## Screening of crystals of the Cu3Au type that contain zinc for a specified Debye temperature

To find which of 8 crystals of the Cu3Au type that contain zinc reaches a Debye temperature of 295.30 K to within 6.00 K, candidates were calculated in turn using PET-OMAD-S as implemented in UPET.

The candidates are listed below together with their known mean atomic masses.

```
candidate  mean atomic mass (u)
Zn3Au                     98.28
TaZn3                     94.27
TiZn3                     61.00
VZn3                      61.77
NaZn3                     54.78
NbZn3                     72.26
HfZn3                     93.66
ZnAg3                     97.25
```

Earlier results for crystals of the Cu3Au type that contain zinc show that those with a higher mean atomic mass mostly have a lower Debye temperature, and this trend guided the choice.

For VZn3, the first crystal calculated, the Debye temperature is 417.10 K.

The result lies above the target, and the search moves to a higher mean atomic mass. For HfZn3 (93.66 u) the calculation yields 299.22 K.

This crystal is therefore the one that was sought, and the search ended there.